The aim is to find the strain along [010] under uniaxial stress at which HfO2 (Pnma) has a band gap of 3.97 eV, within 0.02 eV. Each run is an r2SCAN calculation in the unnamed plane-wave code. A run can be set up at -3, -2, -1 and 0 %, but not at any other setting.

A first run at -3 % gives 3.61 eV. An end setting was tried first, and the value it gave lies below the target. The remaining candidates are therefore all on one side. -2 % is next and yields 3.74 eV.

A straight line through the last two runs reaches the target at about -0.2 %. The nearest available setting is 0 %, which gives 3.98 eV. This result is close enough to the target, so no further run is needed.

The runs above are gathered in one table, in the order of calculation.

| strain (%) | band gap (eV) |
|---|---|
| -3 | 3.61 |
| -2 | 3.74 |
| 0 | 3.98 |